## Crystals that contain tungsten: locating a crystal with a chosen formation energy

Target: a formation energy of -0.64 eV/atom, within 0.05 eV/atom. Candidates: 14 crystals that contain tungsten. Method: LDA in VASP, one candidate per run. The mean nearest-neighbour distance of the candidates, from earlier calculations, is listed below.

```
candidate,mean nearest-neighbour distance (Å)
WMoSe4 (P-6m2),2.51
ZrHfW2N2 (P4mm),2.17
TaNbWP3 (P3m1),2.48
CoW (R-3m),2.60
VWSi2 (Pmmm),2.49
WMoN (R3m),2.13
TiW2 (CdI2 type),2.69
IrRuWMo (Pmmm),2.72
CrWB2 (Amm2),2.01
TiTaW2 (Cmm2),2.70
VW3CN3 (P3m1),2.13
CdCuW2O8 (P2),1.89
Al2W (Cmmm),2.64
ZrWS4 (P-6m2),2.47
```

For crystals that contain tungsten, mean nearest-neighbour distance and formation energy mostly rise together in earlier results. A larger mean nearest-neighbour distance therefore suggests a higher formation energy.

The first candidate is ZrHfW2N2. Its formation energy comes out at -0.79 eV/atom.

Since this is too low, a crystal with a larger mean nearest-neighbour distance is taken next: ZrWS4, with a mean nearest-neighbour distance of 2.47 Å, which gives -1.17 eV/atom.

ZrWS4 breaks the rule of thumb. Its result lies further from the target. Other factors besides mean nearest-neighbour distance matter. The search continues. Since the value is too low, we try IrRuWMo. Its mean nearest-neighbour distance of 2.72 Å is larger. The result is -0.15 eV/atom.

Linear estimate: a mean nearest-neighbour distance of about 2.60 Å. Nearest remaining candidate: CoW, at 2.60 Å. Result: 0.25 eV/atom.

The result for CoW moved away from the target, against the rule of thumb. So mean nearest-neighbour distance is not all that counts. The search goes on. Since the value is too high, we try TaNbWP3. Its mean nearest-neighbour distance of 2.48 Å is smaller. The result is -0.89 eV/atom.

A linear estimate from the last two results points to a mean nearest-neighbour distance near 2.51 Å. The closest remaining candidate is WMoSe4 (2.51 Å). Its result is -0.67 eV/atom.

This crystal is the one sought, and the search stops.